### A search over the biaxial strain in the (010) plane for a desired density in I2O5 (P2_1/c)

The aim is to determine the biaxial strain in the (010) plane at which the density of I2O5 (P2_1/c) reaches 5.25 g/cm³ to within 0.02 g/cm³. The question is addressed through calculations with r2SCAN in the unnamed plane-wave code. Runs were possible at -3, -1.5, 0, +1.5 and +3 % only, and the discussion below is confined to these settings.

The first calculation, at 0 %, gives 5.04 g/cm³.

At -1.5 %, the calculation gives 5.14 g/cm³. This setting was selected because the preceding value was too low and because stretching a crystal usually lowers its density.

A straight line through the last two results reaches the target at about -3.2 %. The nearest available setting is -3 %, which gives 5.24 g/cm³.

At -3 %, the calculation gives 5.24 g/cm³, which satisfies the target of 5.25 g/cm³. In total, three runs were required.